Calculations with PBEsol in VASP are run on one candidate at a time to find which of 9 crystals of space group C2/m has a shear modulus of 77 GPa, within 2 GPa. The mean nearest-neighbour distance of each candidate, from earlier calculations, is listed below.

| candidate | mean nearest-neighbour distance (Å) |
|---|---|
| ScAlO3 | 1.829 |
| CsK2La3S6 | 2.972 |
| Cs2CuAgO2 | 2.242 |
| Ca2BiSbO6 | 2.097 |
| YTlTeS | 2.919 |
| ScAl2Ag3O6 | 1.977 |
| ScGaCu2O4 | 1.883 |
| TiMoN2O2 | 1.846 |
| Rb2LuYMg8Sb8 | 2.907 |

Earlier results for crystals of space group C2/m show that those with a larger mean nearest-neighbour distance mostly have a lower shear modulus, which guides the choice.

The search starts with Cs2CuAgO2, which gives 6 GPa. As the value is below the target, TiMoN2O2 is chosen next for its smaller mean nearest-neighbour distance of 1.846 Å. It yields 66 GPa. The last result is too low, so a crystal with a smaller mean nearest-neighbour distance comes next: ScAlO3, at 1.829 Å. It gives 78 GPa. The result is close enough to the target, and the search among crystals stops here.